### Finding the biaxial strain in the (001) plane that gives Ti2N (I4_1/amd) a target volume per atom

At which biaxial strain in the (001) plane does the volume per atom of Ti2N (I4_1/amd) reach 12.14 Å³, within 0.01 Å³? Calculations with GFN1-xTB in tblite answer this. Calculations are available only at the following settings: -1, 0, +1 and +2 %.

We start at 0 % and obtain 12.23 Å³. The value so far is too high. Since stretching a crystal usually gives it more volume, the next run moves to −1 %, which gives 12.14 Å³. Here the result meets the tolerance, and the search ends.